Among 10 crystals that contain iron, the search looks for one whose Debye temperature comes to 302 K, give or take 4 K, calculating candidates one by one with EAM in LAMMPS. The table below gathers the mean nearest-neighbour distance of each candidate, taken from earlier calculations.

```
candidate,mean nearest-neighbour distance (Å)
Fe2Co3Ni6Pt (Pm),2.477
Fe3Co3Ni3PdPt2 (Pm),2.503
Fe9NiPdPt (Amm2),2.542
FeCo2Ni4Au (Pmm2),2.512
FeCoPt2 (Pmm2),2.580
Fe3Pd2 (I4/mmm),2.507
Fe2Pd9Pt (P4/mmm),2.704
Fe6Co5Ni (Cmmm),2.455
FeNi2Pd (Pmm2),2.528
FeCoNiCu (Pmm2),2.501
```

Among crystals that contain iron, the mean nearest-neighbour distance and the Debye temperature tend to move in opposite directions in earlier results, so a larger mean nearest-neighbour distance points to a lower Debye temperature. This helps decide where to look.

The calculation begins with Fe6Co5Ni and returns 410 K.

Being too high, the result points towards a larger mean nearest-neighbour distance, so Fe2Pd9Pt is tried next. Its mean nearest-neighbour distance is 2.704 Å, and it yields 305 K.

That falls inside the tolerance, so this is the crystal the search set out to find.